For Al3In5AsP7 (Cm), the biaxial strain in the (001) plane giving a density of 4.082 g/cm³, within 0.008 g/cm³, was sought. The runs used GFN1-xTB in tblite 0.8.0. Runs were available for -3, -1.5, 0, +1.5 and +3 %, and only for these.

The first run, at +1.5 %, gave 3.993 g/cm³.

It is known that stretching a crystal usually lowers its density. With the value too low, 0 % was chosen next and gave 4.032 g/cm³.

A linear estimate from the last two runs put the target at about −1.9 %. The run was made at −1.5 %, the closest setting available, and gave 4.077 g/cm³.

This was within the tolerance, and the search ended after three runs.

All runs are collected in the table below, in the sequence in which they were performed.

\begin{tabular}{lr}
\hline
strain (\%) & density (g/cm³) \\
\hline
1.5 & 3.993 \\
0 & 4.032 \\
-1.5 & 4.077 \\
\hline
\end{tabular}